In this example we wanted to know at which biaxial strain in the (010) plane the mean nearest-neighbour distance of ZrCo5RuGe6 (Cmm2) reached 2.404 Å, within 0.005 Å. We answered this with PBEsol calculations in GPAW 26.7.0. We could only run calculations at -3, -1.5, 0, +1.5 and +3 %, so we limited the search to these settings.

The first run, at 0 %, gave 2.433 Å. At this point the value was too high. We knew that stretching a crystal usually moves its atoms apart, so we chose −3 % as the next setting, on the side that this pointed to. It gave 2.374 Å.

From the last two points, a straight line gave about −1.5 % for the target. The nearest available setting was −1.5 %. It gave 2.403 Å. This was within the tolerance, so the search stopped here.